I search for the biaxial strain in the (001) plane that brings the product of resistivity and mean free path of MgNi3C (Pm-3m) to 10.666 ×10⁻¹⁶ Ω m² ± 0.020 ×10⁻¹⁶ Ω m², calculating with PBEsol in the unnamed code. The settings I can compute are limited to -3, -2, -1 and 0 %.

I start at 0 % and obtain 10.949 ×10⁻¹⁶ Ω m². My first run used the setting at one end of the range, and its result came out too high. That leaves only settings on one side, so I ran -2 % next, which gives 10.655 ×10⁻¹⁶ Ω m². This result lies within the tolerance of the target, and I stop after two runs. Between the runs, an interpolation puts the exact value of 10.666 ×10⁻¹⁶ Ω m² at about -1.93 %.